We sought the strain along [110] under uniaxial stress at which the volume per atom of MnGaCo2 (Heusler) reaches 11.745 Å³, within 0.007 Å³, using PBE calculations in VASP. Runs can be carried out only at -1.5, -0.75, 0, +0.75 and +1.5 %, with no intermediate settings.

We began at +0.75 %, which yields 11.707 Å³. It is known that stretching a crystal usually gives it more volume. As the value reached so far is too low, the search moves to the side this points to, where +1.5 % gives 11.746 Å³. The value is within the tolerance, which ends the search. An exact value of 11.745 Å³ would correspond, by interpolation, to about +1.481 %.